Picking a crystal by its maximum zone-centre phonon frequency without LO shift from crystals of four elements

Which of these 14 crystals of four elements has a maximum zone-centre phonon frequency without LO shift of 841.0 cm⁻¹, within 30.0 cm⁻¹? We calculate the maximum zone-centre phonon frequency without LO shift for one candidate at a time, using SevenNet-0+D3(BJ) in SevenNet.

Here is the mean nearest-neighbour distance for each candidate, as found in earlier calculations:

```
candidate           mean nearest-neighbour distance (Å)
Sr2ZrPbO6 (Amm2)                                   2.19
Sr2ZrTiO6 (Amm2)                                   2.08
Ti2SnPb3O9 (Cmmm)                                  2.12
SrZr2PbO6 (Cmmm)                                   2.22
InSb3Te4Se2 (R3m)                                  2.93
Sc2ZrPbO6 (P4/mmm)                                 2.14
LiTa2AuO6 (R3)                                     2.01
ZrHfGe2O8 (I-4)                                    1.85
Ba2TaBiO6 (R-3)                                    2.19
GaIn4Sb3As2 (Cm)                                   2.66
Mg4ZnHgO6 (P-3m1)                                  2.13
Lu4NbInO10 (Cc)                                    2.02
MgZnCd2S4 (P3m1)                                   2.42
Ti2SiSnO8 (Cmm2)                                   1.88
```

Earlier results for crystals of four elements show that those with a larger mean nearest-neighbour distance mostly have a lower maximum zone-centre phonon frequency without LO shift. We use this to guide our choice.

1. We begin with InSb3Te4Se2, and the result is 173.9 cm⁻¹.
2. The value is below the target. We move to a smaller mean nearest-neighbour distance and pick Ti2SnPb3O9, with 2.12 Å, which gives 762.2 cm⁻¹.
3. A linear estimate based on the last two results points to a mean nearest-neighbour distance of about 2.01 Å. We pick LiTa2AuO6, whose mean nearest-neighbour distance of 2.01 Å is nearest among the remaining crystals, and get 897.5 cm⁻¹.
4. Following a straight line through the two latest results, we want a mean nearest-neighbour distance near 2.06 Å. Sr2ZrTiO6, with 2.08 Å, is the closest one left. It gives 762.0 cm⁻¹.
5. A straight line through the last two results puts the target at a mean nearest-neighbour distance of about 2.04 Å. Of the crystals left, Lu4NbInO10 comes nearest, with 2.02 Å, and it gives 859.6 cm⁻¹.

That is the crystal we wanted. The search ends here.